Which of 11 crystals of three elements has a Young's modulus of 156 GPa, within 8 GPa? We calculate the Young's modulus for one candidate at a time, with PBE in VASP. Earlier work gives us the volume per atom for all candidates. The table collects them.

```
candidate	structure	volume per atom (Å³)
ZrTaSi2	R-3m	18.3
LuHO2	Pmn2_1	11.2
LiBeAs	P4/nmm	14.5
Cs2PbF6	Fm-3m	23.7
IrRu3O8	Cmmm	10.7
Al5GaN6	P31m	10.8
Mg4CdO5	Immm	10.5
Y3GaN4	P-43m	16.6
Si4SnC5	P3m1	11.6
Sc3CuRu2	P-3m1	16.7
HfGeO4	P2/c	12.5
```

Among crystals of three elements, a larger volume per atom mostly goes with a lower Young's modulus, as earlier results show. This guides our next pick. The search begins with Cs2PbF6, at a Young's modulus of 12 GPa. We need a higher value, so we move to a smaller volume per atom. ZrTaSi2 has 18.3 Å³ and gives 150 GPa. That matches the target of 156 GPa, and we stop here after two runs.